Target: a maximum zone-centre phonon frequency without LO shift of 235.8 cm⁻¹ for Ti (hcp), within 3.0 cm⁻¹. The setting to vary is the pressure. All runs use LDA in SIESTA. Settings are fixed in advance. They are 0, 5, 10 and 15 GPa, and runs are possible at these only.

The first run is at 10 GPa. It gives 259.2 cm⁻¹.

The value is too high. With only one run, the right direction is unclear. The second run, at 15 GPa, gives 275.8 cm⁻¹.

A linear estimate from the last two runs points to about 3.0 GPa. The closest setting that can be used is 5 GPa. The result there is 237.8 cm⁻¹.

That is close enough to 235.8 cm⁻¹. No further runs are needed.